The goal is a density of 5.95 g/cm³, within 0.01 g/cm³, for Mn3FeSi4 (R3). The setting to adjust is the strain along [0001] under uniaxial stress, and each run uses MACE-MPA-0 in MACE. The settings that can be run are -1, 0, +1 and +2 %, and nothing in between.

The search begins at 0 %, which gives 5.98 g/cm³. So far the result is too high, and it is known that stretching a crystal usually lowers its density. The search therefore continues with +2 % and obtains 5.91 g/cm³. The last two runs, joined by a straight line, point to about +0.9 %. At +1 %, the nearest setting available, the result is 5.95 g/cm³. That is close enough to 5.95 g/cm³ to lie within the tolerance, so the search stops after three runs.